The question here is which of 12 elemental crystals has a bulk modulus of 140.44 GPa, within 10.00 GPa. The bulk modulus is calculated one candidate at a time with PBE in VASP 6.6.1. Previous calculations have established the mean nearest-neighbour distance of each candidate. These values are collected here.

```
candidate  structure  mean nearest-neighbour distance (Å)
Ru               fcc                               2.6940
Ni               fcc                               2.4887
La               fcc                               3.7336
Au               fcc                               2.9389
Ca               fcc                               3.9054
Mn               fcc                               2.4715
Pm               fcc                               3.6539
Ge              Ia-3                               2.4776
Bi              R-3m                               3.1082
Tc               hcp                               2.7129
Ni            I4/mmm                               2.4815
Cr               bcc                               2.4553
```

In earlier results for elemental crystals, crystals with a larger mean nearest-neighbour distance were mostly found to have a lower bulk modulus. This is taken into account when selecting the next candidate.

We start with Tc, which gives 302.17 GPa. This is too high, so a crystal with a larger mean nearest-neighbour distance is next: Pm, whose mean nearest-neighbour distance is 3.6539 Å. It gives 35.70 GPa. That is below the target, so we choose Bi, whose mean nearest-neighbour distance of 3.1082 Å is smaller. It gives 29.67 GPa. This does not follow the rule of thumb: Bi takes the result away from the target. Other factors besides the mean nearest-neighbour distance play a part, and the search goes on. Since the value is too low, the next candidate is Au, with a smaller mean nearest-neighbour distance of 2.9389 Å. Its result is 139.99 GPa. This crystal therefore meets the requirement, which completes the search.